At what biaxial strain in the (0001) plane does Ni3Se2 (R32) reach a volume per atom of 14.425 Å³, to within 0.010 Å³? To find out, we run PBEsol calculations in VASP 6.6.1 at several settings. Calculations are possible at -1.5, -1, -0.5 and 0 %, and at no other settings.

The first run, at 0 %, gives 14.521 Å³. So far the value is too high, and stretching a crystal usually gives it more volume. That points to -1 % as the next setting, and it gives 14.336 Å³.

Drawing a straight line through the last two points puts the target near -0.52 %. We run at -0.5 %, the closest setting we can use, and get 14.428 Å³. That is close enough to 14.425 Å³, and the search ends after three runs.